Target mean nearest-neighbour distance among crystals that contain molybdenum

Among 11 crystals that contain molybdenum, one with a mean nearest-neighbour distance of 2.3646 Å ± 0.0300 Å is to be found. PET-OMat-S calculations in UPET are made for one candidate at a time. Already available for all candidates is the mean atomic mass, as listed below.

| candidate | structure | mean atomic mass (u) |
|---|---|---|
| CrMoC2 | R-3m | 43.0 |
| Mn2MoSi | Heusler | 58.5 |
| TaMoN | R3m | 97.0 |
| NbMo | P2/m | 94.4 |
| NbMoO5 | Amm2 | 38.4 |
| MoO3 | P6/mmm | 36.0 |
| VCo4Mo | C2/m | 63.8 |
| Mo2SiGe3 | Amm2 | 73.0 |
| Nb3AlPtMo3 | Pmm2 | 98.6 |
| WMoSi2Ge2 | Cmmm | 80.2 |
| Mo2SiN | P4/mmm | 58.5 |

Earlier results for crystals that contain molybdenum show that those with a higher mean atomic mass mostly have a larger mean nearest-neighbour distance. This was used to guide the choice of candidates.

1. A first calculation for VCo4Mo yields 2.5074 Å.
2. Too high a value is found, so the search moves to a lower mean atomic mass. For Mo2SiN, with 58.5 u, 2.3447 Å is obtained.

With this, the sought crystal is found, and no further candidates were calculated.